We want the biaxial strain in the (001) plane at which Si3GeO8 (C2) has a minimum direct gap of 6.35 eV, give or take 0.01 eV, and find it with HSE06@PBE in GPAW 26.7.0. The crystal structures were relaxed beforehand with PBE. The set of possible runs is fixed: 0, +1.5, +3 and +4.5 %.

At 0 %, the first value obtained is 6.40 eV. The first setting tried sits at the edge of the range, and the result was too high. Only settings on one side are left to try. +1.5 % comes next and yields 6.35 eV. That is within the tolerance, and the search is complete.